**Finding the biaxial strain in the (001) plane that gives ZnSnAs2 (I-42d) a target strain normal to the plane**

Task: find the biaxial strain in the (001) plane at which the strain normal to the plane of ZnSnAs2 (I-42d) reaches 0.47 %, within 0.10 %. Each run calculates the strain normal to the plane with LDA in CP2K 2026.2. Calculations can be run at -1, -0.5, +0.5 and +1 % and at no other settings.

Starting at +1 %, the result is -0.96 %. With the value too low, the search moves toward +0.5 % because a crystal that is stretched in a plane usually gets thinner across it. That run gives -0.47 %. A straight line through the last two runs reaches the target at about -0.46 %. The nearest available setting, -0.5 %, gives 0.51 %. That is close enough to 0.47 %, and no further runs are made.